**Looking through crystals of space group Fd-3m for the right density**

To find which of 12 crystals of space group Fd-3m has a density within 0.20 g/cm³ of 4.68 g/cm³, I calculated the candidates in turn with PBE, using VASP.

The mean atomic mass is already known for every candidate, and I list it below.

\begin{tabular}{lr}
\hline
candidate & mean atomic mass (u) \\
\hline
GaB & 40.27 \\
Si2Ge3 & 54.81 \\
BeS & 20.54 \\
CsRu & 116.99 \\
CdBr & 96.16 \\
LaB & 74.86 \\
OsTe & 158.91 \\
InSe & 96.90 \\
RbHg & 143.03 \\
PdB3 & 34.71 \\
NaSr & 55.30 \\
GaCo & 64.33 \\
\hline
\end{tabular}

For crystals of space group Fd-3m, previous results suggest that a higher mean atomic mass tends to mean a higher density, and I picked candidates accordingly.

I started with GaCo, whose density came out at 8.46 g/cm³. That was too high. I tried PdB3 next, with a mean atomic mass of 34.71 u, which is lower, and found 4.75 g/cm³. So this one fits, and I did not need to look further.